Search among point defects in crystals that contain germanium for a given maximum gap near the Fermi level

Target: a maximum gap near the Fermi level of 3.43 eV within 0.10 eV. Candidates: 10 point defects in crystals that contain germanium. Calculations: PBEsol, VASP 6.6.1, one at a time. Distance to the site's neighbours of the candidates, from earlier calculations:

```
candidate  crystal structure                      defect  mean distance to neighbours (Å)
GeO2                  P3_221                    11.1% Bi                           2.1079
GeSnO4               P-42_1m  Bi-doped, cell of 24 atoms                           2.1659
Li4GeO4                 Cmcm   V-doped, cell of 36 atoms                           1.7958
Si9Ge                    I-4   B-doped, cell of 30 atoms                           2.0525
GeB12C2                   Cm  Hg-doped, cell of 30 atoms                           2.3025
GeN2                    Pa-3  Ga-doped, cell of 24 atoms                           2.0544
Ga4GeO8                 C2/m  Sn-doped, cell of 26 atoms                           2.0929
K2GeF6                 P-3m1  Al-doped, cell of 54 atoms                           1.8083
Si3Ge3N8                  Cc   C-doped, cell of 28 atoms                           1.8551
TiGeO4                  Cmmm                     6.25% N                           1.9643
```

Trend for point defects in crystals that contain germanium from earlier results: larger distance to the site's neighbours, mostly smaller maximum gap near the Fermi level. The candidates are chosen accordingly.

1. Starting with TiGeO4 with 6.25% N, the maximum gap near the Fermi level comes out as 0.80 eV.
2. Too low, so a crystal with a smaller distance to the site's neighbours is next: V-doped Li4GeO4, with distance to the site's neighbours 1.7958 Å. It gives 3.48 eV.

The target is 3.43 eV, and this crystal meets it. Total: two runs.